On the biaxial strain in the (0001) plane required for a chosen basal-plane Drude plasma energy in WC (WC type)

This search looks for the biaxial strain in the (0001) plane at which the basal-plane Drude plasma energy of WC (WC type) equals 3.261 eV, with a tolerance of 0.010 eV. The calculations are done with r2SCAN in the unnamed plane-wave code. Runs can be performed at 0, +1, +2 and +3 % and at no other settings.

The search begins at 0 %, which gives 3.183 eV. A value too low at the extreme setting leaves settings on one side only. Of these, +1 % comes next. Its result is 3.260 eV. The target was 3.261 eV. This result is within the tolerance, so no further run is needed.